Objective: find the biaxial strain in the (11-20) plane at which the minimum direct gap of CdSnO3 (R32) reaches 0.443 eV within 0.009 eV. Each run is a PBE calculation in VASP. Runs are available only at the following settings: 0, +1, +2 and +3 %.

Run 1, at 0 %: 0.520 eV.

The first run used a setting at one end of the available range and gave a value above the target. Only settings on one side remain. The next run uses +1 % and gives 0.448 eV.

This is within the tolerance, and the search ends.